The task is to find the biaxial strain in the (0001) plane at which TiAlBi2O6 (R-3) has a volume per atom of 11.589 Å³, within 0.020 Å³. The calculations are carried out with PBEsol in the unnamed code. The runs are restricted to -1.2, 0, +1.2 and +2.4 %, and no other settings can be used.

At 0 %, the first calculation gives 11.433 Å³. At this stage the value is too low. We know that stretching a crystal usually gives it more volume, so we move to +2.4 % and obtain 11.771 Å³. A straight line through the last two runs reaches the target at about +1.1 %. The nearest available setting is +1.2 %, which gives 11.598 Å³. This is within the tolerance, so the search stops here.